**Searching crystals that contain aluminium for a chosen minimum direct gap**

This part looks for a crystal among 10 crystals that contain aluminium whose minimum direct gap is 1.276 eV, with a tolerance of 0.100 eV. Candidates are calculated one after the other with LAK, using VASP. For the relaxation of the crystal structures, PBE was used, a different method from the one behind these values.

The table below lists the known mean atomic mass for each of the candidates.

<table>
<tr><th>candidate</th><th>mean atomic mass (u)</th></tr>
<tr><td>Al2Ga3As5 (I-4m2)</td><td>63.77</td></tr>
<tr><td>Al2GaSbAs2 (Cm)</td><td>65.88</td></tr>
<tr><td>ScAl3B2N6 (P3m1)</td><td>19.30</td></tr>
<tr><td>LaYAl2O6 (P4/mmm)</td><td>37.78</td></tr>
<tr><td>Al5InN6 (R32)</td><td>27.81</td></tr>
<tr><td>AlInAs2 (R3m)</td><td>72.91</td></tr>
<tr><td>InAlN2 (I4_1/amd)</td><td>42.45</td></tr>
<tr><td>AlB3N4 (P3m1)</td><td>14.43</td></tr>
<tr><td>LiAlSn2O6 (Pmm2)</td><td>36.73</td></tr>
<tr><td>YAlN2 (I4_1/amd)</td><td>35.98</td></tr>
</table>

For crystals that contain aluminium, previous calculations suggest that a higher mean atomic mass usually goes together with a smaller value of the minimum direct gap. The search made use of this trend.

The first candidate is Al2GaSbAs2, and its minimum direct gap comes out as 1.476 eV.

Since the result is above the target, a crystal with a higher mean atomic mass is chosen next. This is AlInAs2, whose mean atomic mass is 72.91 u, and it gives 1.282 eV.

With this value inside the tolerance, this crystal is the one that was looked for.